Here we have 12 crystals that contain aluminium, and we want the one whose mean nearest-neighbour distance is 2.58 Å, give or take 0.03 Å. The mean nearest-neighbour distance of each candidate gets calculated with SevenNet-0 in SevenNet, one after the other. Already known for each candidate is its mean atomic mass, shown below.

\begin{tabular}{lrr}
\hline
candidate & structure & mean atomic mass (u) \\
\hline
LuMn2AlAs & I4mm & 77 \\
AlIn2Sb3 & P3m1 & 104 \\
Al6SbAsP4 & Cm & 40 \\
Zr2AlN & R-3m & 56 \\
ScAlGa2O6 & P4/mmm & 31 \\
AlNi & P2\_13 & 43 \\
Zn2Al3GaO8 & R-3m & 29 \\
Al2Cu2Ag2Au3 & P3m1 & 110 \\
Al2CdS4 & spinel & 42 \\
Al2O3 & R3m & 20 \\
Y2MgAlIr2 & Pmma & 102 \\
Al2PN & P3m1 & 25 \\
\hline
\end{tabular}

We can lean on earlier results here. For crystals that contain aluminium, a higher mean atomic mass mostly comes with a larger mean nearest-neighbour distance.

The search opens with Al2PN, with a mean nearest-neighbour distance of 2.01 Å. Below the target. Next is LuMn2AlAs, whose mean atomic mass is higher at 77 u, giving 2.52 Å. The result lies below the target. The next candidate therefore has a higher mean atomic mass, namely AlIn2Sb3 at 104 u, and gives 2.78 Å. That is too high, so a crystal with a lower mean atomic mass comes next: Y2MgAlIr2, with a mean atomic mass of 102 u. It gives 2.76 Å. Between 77 u and 102 u: that's the mean atomic mass the wanted crystal should have, judging by the results and the rule we followed. Unfortunately, none of the untried candidates has a mean atomic mass in that interval, so there's nothing left to pick. Of the four runs we made, the one that got nearest was for LuMn2AlAs, at 2.52 Å.